To find the strain along [100] under uniaxial stress at which the band gap of Ge2SeS (P2_1/m) comes to 0.78 eV, give or take 0.01 eV, I did a series of PW91 runs in GPAW 26.7.0. All structures come from an earlier relaxation with rev-vdW-DF2. I have -2.4, -1.6, -0.8 and 0 % to choose from when setting up runs, and nothing in between.

Starting at 0 %, I get 0.93 eV. The next run uses -1.6 % and gives 0.83 eV. I chose it because the first run, made at the extreme setting, gave a result that was too high, so only settings on one side were left. From a linear estimate over the last two runs, the target should be near -2.40 %. The nearest setting I can use is -2.4 %: 0.78 eV. This meets the target of 0.78 eV within the tolerance, and I stopped after three runs.

The table below lists every run from this page in the order they were done.

```
strain (%),band gap (eV)
0,0.93
-1.6,0.83
-2.4,0.78
```